## Which of the crystals that contain platinum has the wanted density

This search covers 8 crystals that contain platinum. The target is a density of 13.0 g/cm³, within 0.1 g/cm³, and each candidate gets its own PET-OMat-S run in UPET. For all candidates, the mean atomic mass is known in advance:

| candidate | structure | mean atomic mass (u) |
|---|---|---|
| Mg2Pt | P6_222 | 81.23 |
| PtIrSiGe | Pm | 122.00 |
| NbNiPt | Imm2 | 115.56 |
| Co6Pt2SiGe3 | P3m1 | 82.48 |
| Pt3As | I4/mmm | 165.04 |
| Fe5Pd4Pt | P4/mmm | 90.00 |
| CoNiPt | P4/nmm | 104.24 |
| CoPtSiGe | P2_1/m | 88.68 |

We use a trend from earlier results for crystals that contain platinum: where the mean atomic mass is higher, the density is mostly higher.

The search begins with Mg2Pt. The result is 7.0 g/cm³. Below target. PtIrSiGe has a higher mean atomic mass, 122.00 u, and gives 13.0 g/cm³. This is the crystal we wanted. We stop here.